Using PBE in VASP 6.6.1, we calculated the mean nearest-neighbour distance for one candidate at a time in order to find which of 9 crystals that contain aluminium reaches 1.819 Å within 0.030 Å. For each candidate the mean atomic mass is already available, and the values are listed below.

```
candidate            mean atomic mass (u)
Al2In2SbAs2N (Pmm2)                  71.2
GaAlP2 (Pmn2_1)                      39.7
AlSb2As3 (I-4m2)                     82.5
AlTlH4 (I-4m2)                       39.2
AlGaIn2AsP3 (R3m)                    61.8
AlGaIn2AsN3 (Pm)                     55.4
AlGaF6 (R-3)                         26.3
Al2Ga3InAs2N4 (Cm)                   48.7
Al5CuIr (P-6m2)                      55.8
```

Earlier data for crystals that contain aluminium suggest that the mean atomic mass and the mean nearest-neighbour distance vary together: where the mean atomic mass is higher, the mean nearest-neighbour distance is mostly larger as well. The choice of candidates followed this pattern. For the first candidate, Al2Ga3InAs2N4, the calculation gave 2.052 Å. To lower the value, a candidate with a lower mean atomic mass was selected. AlTlH4, with 39.2 u, gave 1.833 Å. As the value lies within the tolerance, this is the crystal sought, found after two runs.